Calculations with PBE (CP2K) are used to find the pressure that brings the density of AlCd3Ni3As (Pmm2) to 8.085 g/cm³, within 0.030 g/cm³. Calculations are available only at the following settings: 0, 2.5, 5 and 7.5 GPa.

The search starts at 0 GPa, giving 7.864 g/cm³.

The current value is too low. Since pressure raises the density, the next run uses 5 GPa and gives 8.275 g/cm³.

A straight line through the last two runs reaches the target at about 2.7 GPa. The nearest available setting, 2.5 GPa, gives 8.079 g/cm³.

As this is within tolerance of the target value, no further runs are needed.

The following table gives each run described above, in the order in which it was made.

```
pressure (GPa)  density (g/cm³)
0                         7.864
5                         8.275
2.5                       8.079
```